The question was at which strain along [0001] under uniaxial stress the uniaxial stress of ScAl2BiO6 (R3) comes to 1.51 GPa, within 0.30 GPa. We answered it with PBE calculations in VASP. The calculations are limited to -1.6, -0.8, +0.8 and +1.6 %.

The initial run at -1.6 % resulted in -3.41 GPa. So far the result is too low. It is known that more stretching needs more tensile stress. The search therefore moves to -0.8 %. There the value is -1.68 GPa.

A linear estimate from the last two runs places the target near +0.68 %. We used the nearest available setting, +0.8 %, and obtained 1.65 GPa. This meets the tolerance. In total, the search required three runs.